The question here is at which biaxial strain in the (0001) plane the density of Al2SbP (R3m) reaches 3.37 g/cm³, within 0.01 g/cm³. It is answered with PBE calculations in VASP. For this question the available runs cover -1, -0.5, 0, +0.5 and +1 % only.

The opening run is made at 0 % and comes out at 3.40 g/cm³.
The value so far is too high, and since stretching a crystal usually lowers its density, the next setting to try is +0.5 %, which gives 3.37 g/cm³.
With this the result falls inside the tolerance, so no further runs are needed.